**Tuning the maximum atomic spin moment of Fe5Co3 (C2/m) by biaxial strain in the (001) plane**

Here we look for the biaxial strain in the (001) plane at which the maximum atomic spin moment of Fe5Co3 (C2/m) equals 2.53 μB, within 0.01 μB, based on PBEsol calculations in VASP 6.6.1. Runs are available only at the following settings: -2.4, -1.2, 0, +1.2 and +2.4 %.

The search starts at -2.4 %, which gives 2.48 μB. A first run at the edge of the range gave too low a value. There is nothing further out to try, so the search moves inward to -1.2 %, which yields 2.51 μB.

A linear estimate based on the last two runs suggests -0.4 %. Since 0 % is the nearest setting available, that is where the next run goes. It gives 2.53 μB. This result is close enough to the target of 2.53 μB, and the search stops after three runs.

The following table gathers every run described so far, listed in the order they were done.

| strain (%) | max. spin moment of an atom (μB) |
|---|---|
| -2.4 | 2.48 |
| -1.2 | 2.51 |
| 0 | 2.53 |